# Setting the density of Mg3Al2O6 (R3m) by pressure

The density of Mg3Al2O6 (R3m) depends on the pressure. Target: 3.21 g/cm³, tolerance 0.01 g/cm³. Each run is a rigid-ion Morse calculation in LAMMPS. We can run at 0, 4, 8 and 12 GPa and at no other setting.

First run, at 4 GPa: 3.28 g/cm³.

It is known that pressure raises the density. The value is too high, so 0 GPa is the next setting. It gives 3.21 g/cm³.

The target was 3.21 g/cm³. This result is within the tolerance, so the search stops.